# Progress report: biaxial strain in the (001) plane and the in-plane stress of Si3Ge2Sn (Imm2)

The aim of this search is the biaxial strain in the (001) plane that brings the in-plane stress of Si3Ge2Sn (Imm2) to 0.464 GPa within 0.100 GPa. All runs use GFN1-xTB in tblite. My runs are restricted to -1, -0.5, +0.5 and +1 %.

I started at -0.5 %, which gives -0.535 GPa. The value so far was too low. Since more stretching needs more tensile stress, I moved to +1 %, on the side this points to, and obtained 1.013 GPa. From a straight line through the two most recent points, the target should be near +0.47 %. Running at +0.5 %, the closest available setting, gives 0.516 GPa. This result lies within the tolerance, and I ended the search at this point.